This search goes through 11 crystals of space group Cm looking for a band gap of 2.006 eV (tolerance 0.090 eV). Each candidate is calculated on its own, using PBE in GPAW 26.7.0. Structures come from an earlier relaxation with PBEsol.

For guidance, the mean atomic mass of each candidate, already known:

| candidate | mean atomic mass (u) |
|---|---|
| MgIn2Sb | 94 |
| Al5As4P | 47 |
| Al6GaInAs2P6 | 43 |
| Rb2IBrO6 | 47 |
| Y3ScGa2N6 | 45 |
| Zn5SeS4 | 53 |
| ZnAlRe2Mo2 | 109 |
| ZrHf2TiN4 | 69 |
| AlGa2As2P | 58 |
| MgCdS2 | 50 |
| Ta3Si4Ge2C5 | 61 |

Among crystals of space group Cm, a higher mean atomic mass mostly goes with a smaller band gap in earlier results. We use that to guide the choice. Run 1 is MgCdS2, and the band gap comes out as 2.135 eV. The last result is above the target, so the search moves to a higher mean atomic mass. Zn5SeS4, with 53 u, gives 1.954 eV. That settles it: this is the crystal we were looking for.